We seek the strain along [010] under uniaxial stress at which Fe3Co (Cmmm) has a transverse strain of -0.314 %, to within 0.070 %, and we use SevenNet-l3i5 in SevenNet to find it. The setting must come from the list -3, -1.5, +1.5 and +3 %, as these are the only values at which a run is possible.

We start the search at +3 %, which gives -0.538 %. So far the value is too low. Given that a crystal that is stretched in one direction usually shrinks across it, the search turns to -1.5 %, where the calculation yields 0.973 %. The runs at -1.5 % and +3 % lie on either side of the target, so +1.5 %, between them, comes next. It returns -0.352 %. Here the result reaches the target of -0.314 % within the tolerance, and the search ends. To reach exactly -0.314 %, interpolation between the runs suggests about +1.41 %.